Adjusting biaxial strain in the (001) plane to reach a set mean nearest-neighbour distance for Zn3CdTe3S (Pm)

At which biaxial strain in the (001) plane does the mean nearest-neighbour distance of Zn3CdTe3S (Pm) reach 2.5404 Å, within 0.0010 Å? This is answered with Stillinger-Weber calculations in LAMMPS. The accessible settings are limited to -1, 0, +1 and +2 %, and no intermediate values can be run.

The first run, at 0 %, gives 2.5371 Å. At this stage the value is too low. Given that stretching a crystal usually moves its atoms apart, +1 % is the setting to try next, and it gives 2.5439 Å. No setting meets the tolerance. The target of 2.5404 Å lies between the results for 0 % and +1 %, which are neighbouring settings, but neither result is close enough. The closest is 0 %, with 2.5371 Å. A straight line between the two results reaches the target at about +0.5 %.